We have 16 crystals of space group Imm2 that contain nitrogen and want the one whose effective hole mass is 0.51 mₑ, within 0.05 mₑ. Each candidate gets its own PBEsol calculation in Quantum ESPRESSO 7.5, one after another.

Each candidate's band gap is already known from earlier calculations, and the table below lists them:

```
candidate    band gap (eV)
Al4GaP4N              0.45
Sc2AlN3               2.30
Sc2AlGaN4             0.69
Sc3AlN4               0.80
AlGa2P2N              0.36
AlGa2In2N5            0.86
Ge2N2O                2.65
CaSi6N8               3.11
AlGa2N3               2.44
Al5P4N                0.43
AlB2N3                2.88
B3P2N                 0.57
AlIn2N3               0.51
Al3Ga2P4N             0.65
Sc2AlGaInN5           1.41
Al2GaP2N              0.77
```

What guides the choice is a trend in earlier results for crystals of space group Imm2 that contain nitrogen: where the band gap is larger, the effective hole mass is mostly larger too. First up is Ge2N2O, which gives 1.36 mₑ. The result is too high, so a crystal with a smaller band gap comes next: Sc3AlN4, with a band gap of 0.80 eV. It gives 0.38 mₑ. A straight line through the last two results puts the target at a band gap of about 1.05 eV. Among the candidates left, AlGa2In2N5 comes nearest with 0.86 eV, and it gives 0.26 mₑ. The rule of thumb let us down with AlGa2In2N5, whose result moved away from the target. The band gap is only part of the picture, and we continue. We're below the target, so we pick Sc2AlN3, whose band gap of 2.30 eV is larger. That gives 2.07 mₑ. We're above the target, so we pick Sc2AlGaInN5, whose band gap of 1.41 eV is smaller. That gives 0.48 mₑ. So the search stops here, since this crystal is the one we were after, found after five runs.